The question here is at which share of Fe replaced by Ni the net spin moment per atom of Fe2B (I4/mcm) reaches 1.1 μB, within 0.1 μB. We answer it with LDA calculations in SIESTA 5.4.2. The atomic positions and cell shapes were relaxed in advance, using PBEsol. The available settings are limited to 0, 25, 50 and 75 %.

We start at 50 % and get 0.7 μB. The result falls short of the target, but one point alone gives no direction. A second run at 75 % yields 0.3 μB. Drawing a straight line through the last two results, we expect the target near 25 %. We take the closest available setting, 25 %, and get 0.9 μB. The last two runs, joined by a straight line, put the target at roughly 8 %. At 0 %, the closest setting to that, the result is 1.1 μB. That is within the tolerance, so the search ends here.